Which strain along [010] under uniaxial stress gives SbSI (Pnma) a volume per atom of 28.81 Å³, within 0.02 Å³, is determined here by calculations with SevenNet-l3i5+D3(BJ) in SevenNet. Runs could be performed at -1.2, 0, +1.2 and +2.4 % and at no other settings.

The first run, at 0 %, gives 28.92 Å³.

The value so far was too high. Since stretching a crystal usually gives it more volume, the next run moved to -1.2 %, which gave 28.81 Å³. Since this is within the tolerance of the target value, the search was complete after two runs.